The target was a volume per atom of 28.52 Å³, with a tolerance of 1.00 Å³, and the candidates were 13 crystals of space group P4/nmm that contain arsenic. Each run used PBE in VASP 6.6.1 and covered a single candidate.

Before any runs were made, the mean atomic mass of every candidate was available, and the table listed it.

```
candidate  mean atomic mass (u)
Sc2Ga5As                  64.18
LaRuAsO                   82.73
In6As                    109.12
MnCuAs                    64.47
Ga2AsP                    61.34
Ga2As                     71.46
MnCrAs                    60.62
CsTlAs                   137.40
SiPbAs                   103.40
RbBiAs                   123.12
Ag3BiAs                  121.50
In3SbAs2                 102.68
CsAs2                     94.25
```

Earlier data on crystals of space group P4/nmm that contain arsenic showed a higher mean atomic mass mostly paired with a larger volume per atom. The next candidate was chosen with this in mind. The search started with MnCrAs. Its volume per atom was 13.54 Å³. The value lay below the target, so the search moved to a higher mean atomic mass. For In6As, with 109.12 u, the calculation gave 27.98 Å³. This crystal met the target within the tolerance, and the search ended after two runs.